Screening crystals of space group P4/mmm by mean nearest-neighbour distance

We calculate the mean nearest-neighbour distance of 10 crystals of space group P4/mmm one by one with MACE-MPA-0 in MACE 0.3.16 until one reaches 2.1213 Å within 0.0300 Å.

The table below lists the mean atomic mass of each candidate, which is already known.

```
candidate,mean atomic mass (u)
La2TiNiO6,48.0
BaEuTi2O6,48.1
Fe4Co3Pt,74.4
La2TiInO6,53.7
Nb2CN,53.0
CsSnI2Cl,108.2
Ba4Zr2HfSnO12,61.0
Ag3SeS2,77.8
LiTiO2,21.7
Na2Hf2O5,53.7
```

The choice follows a trend from earlier results for crystals of space group P4/mmm: where the mean atomic mass is higher, the mean nearest-neighbour distance is mostly larger.

1. For Na2Hf2O5, the first candidate, we get 2.1740 Å.
2. The last value lies above the target, so the next candidate needs a lower mean atomic mass. We choose Nb2CN (53.0 u), which gives 2.2265 Å.
3. This time the rule of thumb fails: Nb2CN moves the result away from the target. We keep in mind that mean atomic mass is not all that counts and go on. To bring the value down, we take La2TiNiO6, a crystal with a lower mean atomic mass of 48.0 u. The result is 2.0846 Å.
4. The result is too low, so we move to a crystal with a higher mean atomic mass: BaEuTi2O6, with 48.1 u. It gives 2.1413 Å.

The search ends with BaEuTi2O6, which gives 2.1413 Å and meets the target.